Among 13 crystals that contain lithium, one with a formation energy of -2.801 eV/atom, within 0.100 eV/atom, was sought by calculating candidates in sequence with SIESTA 5.4.2 and vdW-DF-cx. The table below lists the mean nearest-neighbour distance of each candidate, taken from earlier calculations.

| candidate | structure | mean nearest-neighbour distance (Å) |
|---|---|---|
| Li2BiSbO6 | R3 | 2.07 |
| LiLaSO | P4/nmm | 2.41 |
| LiLuCu2 | Heusler | 2.76 |
| Li2CuAs | Heusler | 2.60 |
| LiTlSO | P4/nmm | 2.37 |
| LiGaO2 | Cmmm | 1.89 |
| LiScNbAlO6 | Pm | 1.90 |
| Li2SnPb | P4/mmm | 3.03 |
| LiLa4AgO8 | Cmmm | 2.12 |
| CaLi4MgSn2 | R-3m | 2.88 |
| LiNi2Sn | Heusler | 2.59 |
| LiMgCd | half-Heusler | 2.77 |
| LiMo6Se8 | R-3 | 2.56 |

Earlier results for crystals that contain lithium show that those with a larger mean nearest-neighbour distance mostly have a higher formation energy, and I used this to guide the choice.

A first calculation for Li2SnPb gave -0.322 eV/atom.

As the result was above the target, the next candidate needed a smaller mean nearest-neighbour distance. LiLa4AgO8, with 2.12 Å, gave -2.848 eV/atom.

Its value matches the target of -2.801 eV/atom within the tolerance, so this is the crystal I was looking for.